The goal is a crystal with a longitudinal speed of sound of 4.731 km/s, within 0.100 km/s, from a pool of 12 crystals of space group C2/m. Calculations with MACE-MPA-0+D3(BJ), run in MACE 0.3.16, check the candidates one by one. Each candidate's volume per atom has been calculated before. The values are as follows.

```
candidate     volume per atom (Å³)
Ba2TaBiO6                     16.0
LaAlAg2O4                     14.8
Ca2MgHg3O6                    16.0
AlGaCu2O4                     10.6
ScZn2Al2InO8                  11.1
TaPb2BiO6                     15.2
YScIn2N4                      12.7
LaLuO3                        14.2
Zr3GeO8                       12.2
Ce3SnO8                       12.8
In2CuAuO4                     14.6
Zn2AlGa2InO8                  11.0
```

Among crystals of space group C2/m, a larger volume per atom has mostly gone with a lower longitudinal speed of sound in earlier results, and the search uses this to pick candidates. The first candidate is YScIn2N4, with a longitudinal speed of sound of 6.398 km/s. That is too high, so the next candidate should have a larger volume per atom: TaPb2BiO6, at 15.2 Å³. It gives 4.273 km/s. A linear estimate from the last two results points to a volume per atom near 14.7 Å³. The closest remaining candidate is In2CuAuO4, with 14.6 Å³, and its result is 4.402 km/s. The last two results, taken along a straight line, suggest a volume per atom of about 13.1 Å³. Among the remaining candidates, Ce3SnO8 with 12.8 Å³ lies closest. Its result is 6.105 km/s. If the last two results are joined by a straight line, the target falls at a volume per atom of roughly 14.3 Å³. Of the remaining crystals, LaLuO3 (14.2 Å³) is nearest, and it yields 4.722 km/s. That matches the target of 4.731 km/s within the tolerance, so the search ends with this crystal.